A band gap of 0.93 eV, within 0.03 eV, was sought for Ga6Te3Se2S (single layer) by varying the strain along a shortest lattice vector under uniaxial stress. All runs were performed with PBE in VASP. The settings available for the runs are limited to 0, +1.5, +3 and +6 %.

The search was begun at 0 %, where 1.11 eV was obtained.

Since the first run, at the outermost setting, gave too high a value, only one direction was left open. Accordingly, +1.5 % was examined next, and 1.05 eV was obtained.

The last step went in the right direction but not far enough, so the next run was made further on, at +3 %. It gave 0.99 eV.

The direction proved correct but the step too small, and a further run at +6 % gave 0.86 eV.

The search ended without a suitable setting. The target of 0.93 eV lies between the results for the neighbouring settings +3 % and +6 %, but neither is within the tolerance. The closer of the two is +3 %, with 0.99 eV, and a straight line between the two results reaches the target at about +4.4 %.